From 14 crystals that contain lead, a crystal with a minimum direct gap of 2.13 eV, within 0.07 eV, is to be found. Candidates are calculated singly with vdW-DF-C09 in SIESTA 5.4.2. All structures had been relaxed with PBEsol before the values were calculated.

Known values of the mean atomic mass for all candidates are as follows.

| candidate | mean atomic mass (u) |
|---|---|
| CsPbI3 (cubic perovskite) | 144 |
| SnPbO3 (cubic perovskite) | 75 |
| Cs2SnPbIBr5 (Pmmm) | 112 |
| Sr2ZrPbO6 (Pmm2) | 57 |
| CsPbCl3 (cubic perovskite) | 89 |
| BaSn2PbO6 (P4/mmm) | 68 |
| CdPbSeS (R3m) | 108 |
| Pb5Te2Se2S (R3m) | 148 |
| ZnPbSb4O12 (P-31m) | 53 |
| CsPbF3 (cubic perovskite) | 79 |
| K2SnPbIBr5 (Pmmm) | 93 |
| SnPb3Te2Se2 (C2/m) | 144 |
| CsPbBr3 (cubic perovskite) | 116 |
| Pb4Se3S (Pmmm) | 137 |

The choice is guided by a trend seen in earlier results for crystals that contain lead: as the mean atomic mass rises, the minimum direct gap mostly falls. For CsPbBr3, the first candidate, the minimum direct gap comes out as 1.51 eV. Too low. A lower mean atomic mass is chosen next, that of CsPbCl3 (89 u), which yields 1.90 eV. The linear estimate based on the last two results is a mean atomic mass of 73 u. SnPbO3, with 75 u, is the closest candidate left, and 2.08 eV is obtained. This matches 2.13 eV within the tolerance, so the search is concluded with this crystal.